We look for the biaxial strain in the (0001) plane at which the band gap of GeC (P3m1) reaches 2.31 eV, within 0.02 eV, using r2SCAN in the unnamed plane-wave code. Any run has to use one of -4.5, -3, -1.5 and 0 %.

A first run at -3 % returns 2.21 eV. The value is below the target. With only one point, the direction is unclear, so we try 0 % and get 2.36 eV.

The linear estimate from the last two runs is about -1.0 %. At -1.5 %, the nearest setting available, the result is 2.32 eV. Since this falls within the tolerance, no further run is needed.